Exercise: at which biaxial strain in the (010) plane does the volume per atom of Si4Ge11Sn (Pm) reach 23.710 Å³, within 0.060 Å³? We answer this with PBE calculations in CP2K 2026.2. Consider only -1, 0, +1 and +2 %, since runs at any other setting are not possible here.

The run at +1 % returns 24.130 Å³.

The value so far is too high. Since stretching a crystal usually gives it more volume, the next setting is −1 %. It gives 23.393 Å³.

The line through the two most recent results meets the target at roughly −0.1 %. Rounded to an available setting, this is 0 %, giving 23.749 Å³.

The value is accepted. In total, three runs were made.